# Setting biaxial strain in the (100) plane to reach a given density in Ba2SrTi3O9 (P4mm)

Search over biaxial strain in the (100) plane for Ba2SrTi3O9 (P4mm). Goal: density = 5.71 g/cm³ within 0.01 g/cm³. Runs: PET-MAD-S 1.6, UPET. Runs are available only at 0, +0.5, +1 and +1.5 %.

The first calculation, at +0.5 %, gives 5.67 g/cm³.
The result is too low, and stretching a crystal usually lowers its density. That points to 0 %, which was run next and gives 5.71 g/cm³.
The result is close enough to 5.71 g/cm³. Search ends.